## Search among crystals of space group R3m that contain phosphorus for a given transverse speed of sound

The question is which of 11 crystals of space group R3m that contain phosphorus has a transverse speed of sound of 2.262 km/s, within 0.060 km/s. The transverse speed of sound is calculated with PBEsol in VASP, one candidate after the other.

For each candidate, the mean nearest-neighbour distance is known from earlier calculations. The table shows these values.

```json
[
  {"candidate": "GaTlAsP", "mean nearest-neighbour distance (Å)": 2.44},
  {"candidate": "In4AsP3", "mean nearest-neighbour distance (Å)": 2.56},
  {"candidate": "RbK3ZnP2", "mean nearest-neighbour distance (Å)": 2.84},
  {"candidate": "Rb3KZnP2", "mean nearest-neighbour distance (Å)": 2.86},
  {"candidate": "In5As3P2", "mean nearest-neighbour distance (Å)": 2.59},
  {"candidate": "Al4As2PN", "mean nearest-neighbour distance (Å)": 2.22},
  {"candidate": "Al4AsP3", "mean nearest-neighbour distance (Å)": 2.38},
  {"candidate": "TlSiP", "mean nearest-neighbour distance (Å)": 2.44},
  {"candidate": "Ga4AsP3", "mean nearest-neighbour distance (Å)": 2.36},
  {"candidate": "Ga2PN", "mean nearest-neighbour distance (Å)": 2.06},
  {"candidate": "In4Sb2AsP", "mean nearest-neighbour distance (Å)": 2.67}
]
```

Earlier results for crystals of space group R3m that contain phosphorus show that those with a larger mean nearest-neighbour distance mostly have a lower transverse speed of sound. This guides the choice.

First candidate: Al4AsP3. Result: 4.029 km/s.

The result is above the target. Next is Rb3KZnP2, whose mean nearest-neighbour distance is larger, at 2.86 Å. It gives 1.687 km/s.

A linear estimate from the last two results gives a mean nearest-neighbour distance of about 2.74 Å. The closest remaining candidate is In4Sb2AsP, at 2.67 Å. The result is 2.017 km/s.

A straight line through the last two results points to a mean nearest-neighbour distance of about 2.53 Å. So In4AsP3, with 2.56 Å, is next. This gives 2.486 km/s.

Linear estimate: a mean nearest-neighbour distance of about 2.61 Å. Nearest remaining candidate: In5As3P2 (2.59 Å). Result: 2.322 km/s.

Done. In5As3P2 gives 2.322 km/s, which meets the target. Total: five runs.